# Screening crystals of space group P3m1 that contain sulfur for a target maximum zone-centre phonon frequency without LO shift

Among 14 crystals of space group P3m1 that contain sulfur, a crystal with a maximum zone-centre phonon frequency without LO shift of 262.2 cm⁻¹, within 7.0 cm⁻¹, was sought. Candidates were calculated one after another using PET-MAD-S 1.6 in UPET 0.3.1.

Earlier calculations had already given mean nearest-neighbour distance for every candidate. These values are listed below.

| candidate | mean nearest-neighbour distance (Å) |
|---|---|
| Zn5PbTe5S | 2.6079 |
| GaCuSeS | 2.3010 |
| Cd6SeS5 | 2.5539 |
| Hg2PbSeS2 | 2.6426 |
| Mg2Hg4Se3S3 | 2.5611 |
| Cd2HgTe2S | 2.6997 |
| GaCuS2 | 2.2397 |
| BaHfS3 | 2.6715 |
| Cd3PbSeS3 | 2.5980 |
| SnPb2TeS2 | 3.0100 |
| ZnCdHgS3 | 2.4397 |
| Zn6TeSe2S3 | 2.3896 |
| SnPb2Se2S | 3.0124 |
| Mg3Zn3SeS5 | 2.3906 |

Candidates were picked using a trend seen in earlier results for crystals of space group P3m1 that contain sulfur, where those with a larger mean nearest-neighbour distance mostly showed a lower maximum zone-centre phonon frequency without LO shift.

For the first candidate, Zn6TeSe2S3, the calculated maximum zone-centre phonon frequency without LO shift was 330.1 cm⁻¹. To bring the value down toward the target, Hg2PbSeS2 was taken next for its larger mean nearest-neighbour distance of 2.6426 Å. The result was 265.3 cm⁻¹. This crystal was accepted as the one sought, which ended the search.